Among 10 crystals of space group Pm that contain sulfur, we look for a minimum direct gap of 0.74 eV within 0.08 eV. Candidates are run one after another with r2SCAN in VASP 6.6.1.

Known values of mean atomic mass for all candidates:

| candidate | mean atomic mass (u) |
|---|---|
| Rb2Y2S3O | 57.62 |
| NaCuH2S2 | 25.45 |
| ZnCd3SeS3 | 72.22 |
| MgZn3Se3S | 61.18 |
| Zn2Hg2Se3S | 100.11 |
| Li4Cd2GeSnS8 | 43.77 |
| Y2Tl2S3O | 87.34 |
| NaLiH2S2 | 16.01 |
| Zn4SeS3 | 54.58 |
| Zr2As3PS12 | 45.72 |

Earlier results for crystals of space group Pm that contain sulfur show that those with a higher mean atomic mass mostly have a smaller minimum direct gap. This guides the choice of candidates.

First up is MgZn3Se3S: 2.18 eV.

The value lies above the target. Next is Zn2Hg2Se3S, whose mean atomic mass of 100.11 u is higher, and it gives 0.41 eV.

A straight line through the last two results puts the target at a mean atomic mass of about 92.85 u. Of the candidates left, Y2Tl2S3O comes nearest with 87.34 u, and it gives 2.17 eV.

In short, no crystal was found for the target of 0.74 eV after three runs. Judging by the results and the search rule, the mean atomic mass should lie between 87.34 u and 100.11 u, and no candidate left untried lies there. The closest so far is Zn2Hg2Se3S's 0.41 eV.